Task: find the biaxial strain in the (001) plane at which the mean nearest-neighbour distance of NbAg (P4/nmm) reaches 2.8017 Å, within 0.0010 Å. Each trial is an r2SCAN calculation in VASP. Runs can only be set up at the following settings: -1, -0.5, 0, +0.5 and +1 %.

A first calculation at 0 % yields 2.7895 Å.

So far the result is too low, and it is known that stretching a crystal usually moves its atoms apart. The search therefore continues with +1 % and obtains 2.8016 Å. Since this is within the tolerance, no further runs are needed. In total the search took two runs.